**Finding the strain along [010] under uniaxial stress that gives Si5GeN8 (Pm) a target band gap**

This page tracks a search for the strain along [010] under uniaxial stress that brings the band gap of Si5GeN8 (Pm) to 5.45 eV within 0.02 eV, with each run done in GPAW 26.7.0 at the HSE06@PBE level. The crystal structures used here had been relaxed beforehand with r2SCAN. Because runs can only be done at -1, 0, +1 and +2 %, the question has to be settled at one of these settings.

At 0 %, the first calculation yields 5.63 eV. The value is too high, and one run cannot show which direction helps, so we add a run at −1 %, giving 5.71 eV. The linear estimate from the last two runs is about +2.2 %. The closest setting we can use is +2 %, which yields 5.23 eV. From a straight line through the previous two points, the target should lie at roughly +0.6 %. Running at the nearest setting, +1 %, gives 5.44 eV. This meets the tolerance, and the search is finished.